The goal is to find which of 12 crystals that contain tin has a maximum zone-centre phonon frequency without LO shift of 258.97 cm⁻¹, within 20.00 cm⁻¹. The maximum zone-centre phonon frequency without LO shift is calculated with SevenNet-l3i5 in SevenNet, one candidate at a time. The mean atomic mass is already known for every candidate. It is listed in the table below.

```
candidate   structure  mean atomic mass (u)
Ba3Ti2SnO9     P4/mmm                 51.36
SnC         rock salt                 65.36
Ba3TiSn2O9      P-3m1                 56.08
Ni3AuSn2       P6/mmm                101.74
InW6Sn           Pm-3                167.07
Fe4Ge7Sn         Amm2                 70.88
Si5Ge2SnC4         Cm                 37.70
Cd3CuSn2O8         Pm                 54.73
Sr2HfSnO6        I4/m                 56.84
CaSn2PbO6        Pmm2                 58.07
BaSrSnPbO6        I-4                 64.69
TiSiSn2O8       I-4m2                 36.78
```

The choice of candidate follows earlier results. For crystals that contain tin, the maximum zone-centre phonon frequency without LO shift mostly falls as the mean atomic mass rises.

For the first run, I chose TiSiSn2O8. Its calculated maximum zone-centre phonon frequency without LO shift is 912.52 cm⁻¹. The value lies above the target. A crystal with a higher mean atomic mass is therefore next. This is InW6Sn, at 167.07 u. The result is 220.17 cm⁻¹. This is too low. The next choice is Ni3AuSn2, which has a lower mean atomic mass of 101.74 u. Its result is 246.46 cm⁻¹. The target of 258.97 cm⁻¹ is met within the tolerance. The search over crystals took three runs.